Calculations with PBEsol in the unnamed plane-wave code show at which biaxial strain in the (0001) plane the volume per atom of CaMg14Nb (P-6m2) comes to 22.855 Å³, within 0.060 Å³. We can compute results at -1.6, -0.8, 0, +0.8 and +1.6 %, and at no other setting.

First, a run at 0 %. It gives 22.685 Å³. The value so far is too low. It is known that stretching a crystal usually gives it more volume. The next run therefore used +1.6 % and gave 23.274 Å³. By a linear estimate from the last two runs, the target lies near +0.46 %. The closest setting is +0.8 %. Its result is 22.979 Å³. The search ends without a match. The settings 0 % and +0.8 % are neighbours, and the target of 22.855 Å³ lies between their results. Neither result is within the tolerance. The closest is +0.8 %, with 22.979 Å³. A straight line between the two results reaches the target at about +0.46 %.

Each run is listed in the table below, in sequence.

| strain (%) | volume per atom (Å³) |
|---|---|
| 0 | 22.685 |
| 1.6 | 23.274 |
| 0.8 | 22.979 |